**Finding a crystal with a chosen electron affinity among films that contain mercury**

Among 13 films that contain mercury, one with an electron affinity of 3.75 eV is wanted. Results within 0.05 eV count as a match. The electron affinity comes from HSE06 calculations in VASP, done for one candidate after another. Before these calculations, all structures were relaxed with PBE. The next table shows one value per candidate. It is the band gap, taken from earlier calculations.

```
candidate         crystal structure    film  band gap (eV)
Cd2HgSeS2(11-20)               P3m1   4.3 Å          2.610
ZnHg2Te3(010)                  Imm2  13.7 Å          1.188
Hg2TeSe(11-20)                 P3m1   4.6 Å          2.164
CdHg2Te2S(11-20)               P3m1   9.1 Å          1.561
Hg2SeS(10-10)                P6_3mc   7.5 Å          1.115
HgCdTe2(11-20)                  R3m   7.1 Å          1.661
CdHgSeS(11-20)                  R3m   4.3 Å          2.418
HgCdSe2(110)                 Pmn2_1  11.4 Å          1.492
TiHgN2(11-20)                  P3m1   6.9 Å          2.396
ZnCdHgSe3(11-20)               P3m1   6.4 Å          2.071
HgS(10-10)                   P6_3mc  11.0 Å          1.174
ZnHgSeS(11-20)                 P3m1   4.1 Å          2.987
CdHgS2(11-20)                   R3m   6.3 Å          2.167
```

We use a trend to guide the search. For films that contain mercury, earlier results link a larger band gap to a smaller electron affinity in most cases.

1. The first crystal to be calculated is ZnHgSeS(11-20). It gives 3.63 eV.
2. Since the value is too low, the search moves to a smaller band gap. The next candidate is Cd2HgSeS2(11-20), with 2.610 eV. It gives 3.74 eV.

The result lies within the tolerance. This crystal is the answer, found after two runs.